Matching a wanted electronic permittivity within crystals that contain zinc

Which of 13 crystals that contain zinc has an electronic permittivity of 2.71, within 0.20? The electronic permittivity is calculated for one candidate at a time with PBEsol in the unnamed code.

Before the search begins, the band gap of each candidate is taken from earlier calculations and listed in the table that follows.

```
candidate	band gap (eV)
Zn2AlInO5 (P6_3/mmc)	1.6
ZnF2 (P4_2/mnm)	3.5
MgZn3Se2S2 (C2)	1.9
ZnCu2SiS4 (Pmn2_1)	1.4
MgZn3F8 (Immm)	4.0
Mg3ZnTe2Se2 (C2)	1.9
Ta2ZnCd3N6 (C2/m)	0.9
MgZn3S4 (P-43m)	2.3
MgZnS2 (P-4m2)	2.5
MgZn5S6 (Pmm2)	2.2
Mg3ZnF8 (Immm)	5.4
ZnBeS2 (R3m)	2.7
MgZnF4 (I4_1md)	4.6
```

The choice of candidates is guided by earlier results for crystals that contain zinc: there, a larger band gap mostly comes with a lower electronic permittivity.

1. The first candidate is Mg3ZnF8, with a calculated electronic permittivity of 2.16.
2. Because the value is too low, the search turns to MgZnF4, which has a smaller band gap (4.6 eV). The calculation gives 2.31.
3. By a straight line through the two latest results, the target lies near a band gap of 2.5 eV. So next is MgZnS2, at 2.5 eV: 5.05.
4. From the last two points, a straight line predicts a band gap of roughly 4.3 eV. The nearest remaining crystal is MgZn3F8, with 4.0 eV. It yields 2.45.
5. The last two results, joined by a straight line, meet the target at a band gap of about 3.9 eV. Of the remaining crystals, ZnF2 (3.5 eV) is closest. It gives 2.61.

This value matches 2.71 within the tolerance, so this crystal is the one that was looked for.